At which biaxial strain in the (11-20) plane does the mean nearest-neighbour distance of LuYO3 (P3m1) reach 2.2472 Å, within 0.0006 Å? This was determined with PBE calculations in VASP. At -2, -1, 0, +1 and +2 %, and at no other setting, runs could be performed.

The search begins at 0 %, where the result is 2.2456 Å. The value obtained so far is too low. Since stretching a crystal usually moves its atoms apart, the next run uses +2 %, which gives 2.2489 Å. A straight line through the last two runs reaches the target at about +1.0 %. The nearest available setting is +1 %, which gives 2.2470 Å. This lies within the tolerance, so the search ends here.